## Finding the strain along [001] under uniaxial stress that gives SrS (rock salt) a chosen transverse strain

The transverse strain of SrS (rock salt) is to be brought to -0.111 %, within 0.010 %, by choosing the strain along [001] under uniaxial stress. MACE-MPA-0 calculations in MACE are used. Calculations are available only at -1, -0.5, +0.5 and +1 %.

The first run, at +1 %, gives -0.150 %. The last result was too low. In general, a crystal that is stretched in one direction usually shrinks across it. This led to -0.5 % as the next setting, with a result of 0.075 %. The runs at -0.5 % and +1 % enclose the target. The next run, at +0.5 %, gives -0.075 %. Neither +0.5 % nor +1 % gives a result within the tolerance, although the target of -0.111 % lies between them. They are neighbouring settings. The closer value, -0.075 %, belongs to +0.5 %. A straight line between the two results reaches the target at about +0.74 %.